Using LDA in GPAW, candidates among 17 crystals of space group Pm that contain sulfur are calculated one by one until one has a band gap within 0.1 eV of 1.2 eV.

Given data: the formation energy of every candidate, taken from earlier calculations.

| candidate | formation energy (eV/atom) |
|---|---|
| Mg3Zn2Cd3S8 | −1.04 |
| Zn5Cd2HgS8 | −0.75 |
| Mg3Cd4HgS8 | −0.95 |
| Mg3Zn4CdS8 | −1.09 |
| Cd4TeSe2S | −0.52 |
| Zn4TeSe2S | −0.62 |
| ZrHf3Pb4S12 | −1.27 |
| Mg3Zn5S8 | −1.12 |
| CdFeSb2S2 | −0.28 |
| MnCdSb2S2 | −0.25 |
| Zr3HfPb4S12 | −1.27 |
| CdCoSb2S2 | −0.32 |
| Zn5Cd3S8 | −0.81 |
| Zn5Hg3S8 | −0.65 |
| Zn8Cd2TeSe4S5 | −0.70 |
| ZrHfS6 | −1.42 |
| Zn8Cd2Te5Se4S | −0.50 |

For crystals of space group Pm that contain sulfur, earlier results suggest that a higher formation energy mostly comes with a smaller band gap. The candidates are picked with this in mind.

Candidate one, MnCdSb2S2, has a band gap of 0.0 eV. The result lies below the target, so Zn5Cd3S8, whose formation energy is lower at −0.81 eV/atom, is tried. It gives 1.5 eV. Next comes Zn8Cd2TeSe4S5, whose formation energy of −0.70 eV/atom is nearest to −0.70 eV/atom, where a straight line through the last two results reaches the target. It gives 0.9 eV. The straight line through the last two points meets the target at a formation energy near −0.76 eV/atom. The candidate closest to this is Zn5Cd2HgS8 (−0.75 eV/atom): 1.1 eV. That matches the target of 1.2 eV, and the search stops after four runs.